The task is to find a crystal with a minimum direct gap of 0.4 eV, within 0.1 eV, among 9 crystals that contain nitrogen. Calculations run one by one with PBEsol in SIESTA 5.4.2. The crystal structures were relaxed beforehand with PBE.

Each candidate's mean atomic mass is known in advance:

```
candidate,structure,mean atomic mass (u)
Al2GaN3,Cm,27.6
TaNO,P2_1/c,70.3
YSc3In3N7,I4mm,47.6
Si2GeSn3N8,Pm,42.6
YAl4N5,R-3m,26.7
YIn3N4,R-3m,61.2
SiGeN2O,Cm,28.9
Zr3Si3N8,R3,33.6
Ga3P2N,Cc,47.5
```

Among crystals that contain nitrogen, a higher mean atomic mass mostly goes with a smaller minimum direct gap. This is known from earlier results. The search uses it to pick candidates.

YAl4N5 is calculated first. It gives 1.2 eV. Too high. So the next pick has a higher mean atomic mass. Zr3Si3N8, with 33.6 u, gives 2.3 eV. Zr3Si3N8 went the wrong way. So the mean atomic mass alone does not decide the result. The search continues. With the result above the target, we try YIn3N4, whose mean atomic mass of 61.2 u is higher. Its result is 0.4 eV. The target was 0.4 eV. This crystal meets it. No further candidates are needed.